**Finding a target formation energy among crystals that contain lanthanum**

Which of 11 crystals that contain lanthanum has a formation energy of -0.742 eV/atom, within 0.100 eV/atom? The formation energy is calculated for one candidate at a time, with PBEsol in VASP.

The following table gives the mean nearest-neighbour distance of the candidates, as obtained in earlier calculations.

```
candidate	structure	mean nearest-neighbour distance (Å)
La6AlPb	P4/mmm	3.4597
La4Sn3	I-43d	3.2250
La3In4I	I4/mcm	3.0402
CsLaNb2O7	P4/mmm	2.1048
KLaH2	P-3m1	2.6170
LaYSc2O6	R32	2.1117
LaY3Te4O4	C2	2.4687
La3YSc4O12	Pm	2.1369
La2YScBe4O10	P1	1.7531
LaSc2S4Br	P4/mmm	2.5587
La2ZrPbO6	R-3	2.1913
```

Since earlier results for crystals that contain lanthanum show that a larger mean nearest-neighbour distance mostly comes with a higher formation energy, the candidates are chosen with this in mind. The search opens with LaY3Te4O4. Its formation energy is -2.357 eV/atom. Too low. We move to a larger mean nearest-neighbour distance and take La3In4I, whose mean nearest-neighbour distance is 3.0402 Å. The result is -0.809 eV/atom. With this value the target of -0.742 eV/atom is met within the tolerance, and this crystal is taken as the one sought.